### Finding the share of Sn replaced by Ge at which Sn2SeS3 (R-3m) reaches a target Debye temperature

The Debye temperature of Sn2SeS3 (R-3m) should come to 295.24 K, within 4.00 K. Calculations in UPET with PET-OMAD-S show at which share of Sn replaced by Ge this happens. Runs are possible only at 0, 25, 50, 75 and 100 %.

We start at 100 % and get 345.74 K. The opening run takes an extreme setting. Its value comes out too high, so only the settings on one side stay in play. Next is 75 %, which gives 314.11 K. A straight line through the last two runs reaches the target near 60 %. The nearest available setting is 50 %, which gives 295.45 K. With this result inside the tolerance, the search ends. It takes three runs in all.